At which strain along [0001] under uniaxial stress does the volume per atom of Ga2PN (R3m) reach 15.413 Å³, within 0.010 Å³? Calculations with PBEsol in VASP 6.6.1 can answer this. Runs were possible at a fixed set of settings only. These were -2.4, -1.6, -0.8 and 0 %.

At 0 %, the calculation gives 15.541 Å³.

It is known that stretching a crystal usually gives it more volume. With the value too high, the search turns to -1.6 %. The result there is 15.409 Å³.

This is close enough to the target of 15.413 Å³. The search stops after two runs.